Search across crystals of space group P2 for a given formation energy

Among 14 crystals of space group P2, we look for one whose formation energy lies within 0.100 eV/atom of 0.486 eV/atom. The calculations use CP2K 2026.2 at the PBE level, one candidate at a time. Each candidate's volume per atom has already been calculated. The values are summarised in the table below.

```
candidate     volume per atom (Å³)
ZrVMoSi6                      14.3
ZnCdW2O8                      12.3
LaYTa2O8                      13.3
Ti3WSi5Ge3                    14.8
Zr3WSi5Ge3                    16.5
YScTaNbO8                     12.4
ZrTiMoSi6                     14.8
GaCuW2O8                      11.1
GeSnO4                        16.1
WSn3O8                        13.5
Zr3HfO8                       12.6
TaSi2Ge2PbC2                  18.7
SiSn3O8                       11.3
SiGeSnPbO8                    11.1
```

The choice of candidate is guided by earlier results for crystals of space group P2: in these, the volume per atom and formation energy mostly rise together, so a larger volume per atom points to a higher formation energy.

We begin with Ti3WSi5Ge3, which gives −0.351 eV/atom. The last result is short of the target, so the search moves to Zr3WSi5Ge3, which has a larger volume per atom (16.5 Å³). It returns −0.384 eV/atom. Unexpectedly, Zr3WSi5Ge3 moves the result away from the target, indicating that more than the volume per atom is at work. Further candidates are therefore calculated. As the value falls short of the target, a crystal with a larger volume per atom is chosen next. This is TaSi2Ge2PbC2, at 18.7 Å³, and the result is 0.490 eV/atom. With this result inside the tolerance, the crystal sought has been found.